To find out which biaxial strain in the (001) plane gives ZrNbMo2N4 (P2/m) a volume per atom of 10.48 Å³, within 0.02 Å³, we carry out a series of r2SCAN calculations in the unnamed code. Calculations are available only at the following settings: -1.5, -0.75, 0, +0.75 and +1.5 %.

The first run, at +1.5 %, gives 10.95 Å³.

The value so far is too high. Since stretching a crystal usually gives it more volume, the next setting to try is +0.75 %, which gives 10.84 Å³.

A linear estimate from the last two points puts the target near -1.70 %, so we run at -1.5 %, the closest setting, and obtain 10.47 Å³.

The result lies within the tolerance of the target value, so no further runs are needed.